Tuning the density of ZrHf2NbO8 (Pmm2) through the biaxial strain in the (001) plane

We vary the biaxial strain in the (001) plane for ZrHf2NbO8 (Pmm2). The goal is a density of 8.60 g/cm³, within 0.02 g/cm³. The calculations use PBEsol in GPAW 26.7.0. Only a fixed set of settings is available. These are -0.8, 0, +0.8 and +1.6 %.

We begin with +1.6 %. This gives 8.38 g/cm³. Our value is too low. It is known that stretching a crystal usually lowers its density. This points to 0 % as the next setting. With 0 %, the value is 8.59 g/cm³. The result agrees with 8.60 g/cm³ within the tolerance. The search ends after two runs.